Which of the crystals that contain oxygen has the wanted volume per atom

Here the candidates are 12 crystals that contain oxygen, and the target is a volume per atom of 10.4 Å³ within 0.2 Å³. We compute it with SevenNet-0 in SevenNet 0.13.0 for one crystal at a time. As a guide we use the mean atomic mass, known for all candidates and listed below.

| candidate | mean atomic mass (u) |
|---|---|
| ScTiAl2O6 (R3) | 24 |
| ZrAl2PbO6 (P4/mmm) | 45 |
| Al2CoO4 (spinel) | 25 |
| NaBiO2 (R-3m) | 66 |
| Li2Ta2PbO7 (I4/mmm) | 58 |
| W2GeSnO10 (Pm) | 51 |
| ScGa2InO6 (P1) | 40 |
| TaBiO4 (Pmn2_1) | 76 |
| TaNbPb2O6 (P4/mmm) | 78 |
| Li5NbO5 (C2/m) | 19 |
| ZrHfSiO6 (P3m1) | 44 |
| TaO2F (P4/mmm) | 58 |

Earlier results for crystals that contain oxygen show that those with a higher mean atomic mass mostly have a larger volume per atom. We use this to decide which candidate to try next.

1. The first candidate is TaBiO4, and its volume per atom comes out as 14.7 Å³.
2. The value exceeds the target. Next is ZrAl2PbO6, with a lower mean atomic mass, namely 45 u. The calculation gives 10.5 Å³.

We have found the crystal we were looking for, after two runs.